For Ta6SiGe (Pm-3), the biaxial strain in the (001) plane giving a density of 14.96 g/cm³, within 0.04 g/cm³, was sought. The runs used r2SCAN in VASP. Runs were available for -2, -1, 0, +1 and +2 %, and only for these.

The search began at 0 %, which gave 14.62 g/cm³. −2 % was run next and gave 14.97 g/cm³. It lay on the side indicated by physics, since stretching a crystal usually lowers its density and the value so far had been too low. Since this met the target within the tolerance, the search was complete after two runs. Exactly 14.96 g/cm³ corresponded to about −1.94 %, by interpolation between the runs.